## The effective electron mass of crystals of three elements: looking for a target value

Which of 8 crystals of three elements has an effective electron mass of 0.28 mₑ, within 0.02 mₑ? To find out, the effective electron mass was calculated for one candidate after another with PBE+D3(BJ) in CP2K 2026.2. All structures had first been relaxed with PBEsol, and these relaxed structures were then used for the calculations.

Earlier calculations give the minimum direct gap for every candidate, as shown in the following table.

```
candidate  structure  minimum direct gap (eV)
Al2AsP           R3m                    2.210
NaCu7O4         C2/m                    0.867
Al3AsP2         P3m1                    2.402
Ga5As4P          R3m                    0.630
AlGaO3            Cm                    3.292
NaInO2          R-3m                    2.168
Ca2As2O7        C2/m                    3.477
Li5PO          F-43m                    0.631
```

Among crystals of three elements, previous results show that the effective electron mass is mostly larger where the minimum direct gap is larger, so the choice was guided by the minimum direct gap. The search started with AlGaO3, giving an effective electron mass of 0.32 mₑ. Since the result is too high, I moved to Al3AsP2, whose minimum direct gap is smaller at 2.402 eV, and this gives 0.33 mₑ. This is further from the target than before, despite the minimum direct gap of Al3AsP2, so the minimum direct gap alone cannot guide the search. I carried on nonetheless. Since the result is too high, I moved to Al2AsP, whose minimum direct gap is smaller at 2.210 eV, and this gives 0.32 mₑ. The value is above the target, so the next candidate has a smaller minimum direct gap. This is NaInO2 (2.168 eV), which gives 0.28 mₑ. This lies close enough to the target of 0.28 mₑ, so the search ended with this crystal after four runs.